VASP calculations with sX-LDA guide the search. The target is a band gap of 1.070 eV for Sb2Se3 (Pnma), within 0.008 eV. We vary the biaxial strain in the (010) plane. Before these calculations we relax all structures with HSE06+D3. Only a fixed set of settings is available: -3, -2, -1 and 0 %.

We start at 0 %. The result is 1.170 eV. The first run used a setting at one end of the range and gave a value that is too high. Only settings on one side remain. The next run therefore uses -2 %, which gives 1.070 eV. We are within the tolerance now, and the search stops after two runs.